The task is to find, among 11 crystals that contain hafnium, one with a mean nearest-neighbour distance within 0.02 Å of 2.70 Å. Each candidate requires a separate LDA calculation in VASP. Values of mean atomic mass, already known for all candidates, are as follows.

```
candidate,mean atomic mass (u)
HfO2 (Pca2_1),70.16
HfS (WC type),105.28
ZrHfS4 (P-4m2),66.33
HfSe2 (P4_2/nmc),112.14
HfTa2Fe (P4/mmm),149.06
Hf2CN (Pnnm),95.75
HfSi4Ge6Sn (C222),70.44
HfTaC2 (R-3m),95.87
HfSnSe4 (P-3m1),102.18
HfTi2Pb3O9 (Cmmm),69.32
ZrHfPb2O6 (Pmm2),78.01
```

Among crystals that contain hafnium, a higher mean atomic mass has in earlier results mostly gone with a larger mean nearest-neighbour distance. The choice of candidates follows this rule.

Starting with HfO2, the calculated mean nearest-neighbour distance is 2.04 Å.

The result falls short of the target. The next candidate has a higher mean atomic mass: HfTa2Fe (149.06 u), giving 2.69 Å.

With this result the crystal matches the target of 2.70 Å within the tolerance, and the search stops.